The aim is to find the strain along [100] under uniaxial stress at which TaNbN2 (C2/m) has a density of 11.614 g/cm³, to within 0.004 g/cm³. Calculations were performed with r2SCAN using VASP. Calculations are available only at the following settings: -2.4, -1.6, -0.8 and 0 %.

At 0 %, the initial calculation yields 11.585 g/cm³.

As stretching a crystal usually lowers its density, and the value obtained so far was too low, the search continued with −0.8 %. The result was 11.613 g/cm³. With this result the target of 11.614 g/cm³ is met within the tolerance, and the search ends.